The search covers 15 crystals that contain molybdenum. Its aim is a mean nearest-neighbour distance of 2.72 Å, within 0.02 Å. Each step is one calculation with r2SCAN+rVV10 in VASP 6.6.1.

The candidates and their known mean atomic masses are listed below.

| candidate | mean atomic mass (u) |
|---|---|
| WMoN2 (Pmm2) | 76.95 |
| MoSeS (P-3m1) | 68.99 |
| W2MoS6 (P3m1) | 72.89 |
| WMo3Te3Se3S2 (Pm) | 96.29 |
| W2MoTe6 (P3m1) | 136.58 |
| ZrMo2 (cubic Laves) | 94.37 |
| MoTeSe (R3m) | 100.84 |
| HfMoTe2S2 (P-6m2) | 98.96 |
| MoSi2 (P6_222) | 50.71 |
| NbVMo2 (P4/mmm) | 83.94 |
| HfCo2MoSi2 (Pmn2_1) | 74.75 |
| MoS3 (Pnma) | 48.03 |
| NbMo2Te4Se2 (P3m1) | 105.91 |
| CrMoN2 (Pmm2) | 43.99 |
| MoAs (WC type) | 85.44 |

For crystals that contain molybdenum, the mean atomic mass and the mean nearest-neighbour distance tend to rise together. A higher mean atomic mass usually means a larger mean nearest-neighbour distance. The search uses this pattern.

For ZrMo2, the first candidate, the mean nearest-neighbour distance is 2.84 Å. The value is too high. The search moves to a lower mean atomic mass. For NbVMo2, with 83.94 u, the result is 2.72 Å. With this result the search is complete after two runs. This crystal is the answer.